**Target maximum zone-centre phonon frequency without LO shift among crystals of space group R3m that contain arsenic**

Among 8 crystals of space group R3m that contain arsenic, we look for one with a maximum zone-centre phonon frequency without LO shift of 338.6 cm⁻¹ within 4.0 cm⁻¹. The maximum zone-centre phonon frequency without LO shift is calculated for one candidate at a time with MACE-MPA-0 in MACE 0.3.16.

Previous calculations give the mean nearest-neighbour distance of all candidates. They are shown in the following table.

```
candidate    mean nearest-neighbour distance (Å)
Al4In3As3P4                                 2.47
Al3Ga2AsP4                                  2.39
ZnAlAsSe                                    2.45
In5SbAs4                                    2.70
YAsO3                                       1.90
Al2Ga5As5P2                                 2.44
Al4Sb2AsP                                   2.51
Al3GaIn3As7                                 2.53
```

The choice of candidates is guided by earlier results for crystals of space group R3m that contain arsenic. In these, the maximum zone-centre phonon frequency without LO shift is mostly lower when the mean nearest-neighbour distance is larger.

1. The first candidate is Al4In3As3P4, with a maximum zone-centre phonon frequency without LO shift of 415.6 cm⁻¹.
2. Since the value is too high, Al3GaIn3As7 is taken next for its larger mean nearest-neighbour distance of 2.53 Å. The result is 338.8 cm⁻¹.

This crystal meets the target within the tolerance. The search is complete.